The goal is to find the share of O replaced by S at which the mean nearest-neighbour distance of Zr2HfTiO8 (C222) comes to 2.461 Å, give or take 0.020 Å. The tool for this is HSE06, run in VASP 6.6.1. The calculations could be run only at 0, 25, 50, 75 and 100 %.

A first run at 0 % returns 2.005 Å. The first result, from an end of the range, was too low. All remaining settings lie on one side of it. The next choice is 25 %. That run returns 2.012 Å. The step helped, but it fell short. We go further, to 75 %. There the value is 2.193 Å. The last step went the right way, but not far enough. The next run goes further, to 100 %, and gives 2.456 Å. This result is close enough to the target of 2.461 Å. The search is over after four runs.

The table below lists every run described above, in the order in which it was made.

| share replaced (%) | mean nearest-neighbour distance (Å) |
|---|---|
| 0 | 2.005 |
| 25 | 2.012 |
| 75 | 2.193 |
| 100 | 2.456 |